## Adjusting strain along [010] under uniaxial stress to reach a set density for IrRu4 (Cm)

MACE-MPA-0 calculations in MACE 0.3.16 are used to find at which strain along [010] under uniaxial stress the density of IrRu4 (Cm) equals 14.40 g/cm³, within 0.02 g/cm³. The accessible settings are limited to -3, -1.5, 0, +1.5 and +3 %, and no intermediate values can be run.

At 0 %, the first run gives 14.18 g/cm³. So far the result is too low, and stretching a crystal usually lowers its density. This points to -1.5 % as the next setting, which yields 14.29 g/cm³. Drawing a straight line through the last two results points to about -3.0 %. At -3 %, the nearest setting available, the result is 14.40 g/cm³. Here the result falls within the tolerance, which concludes the search.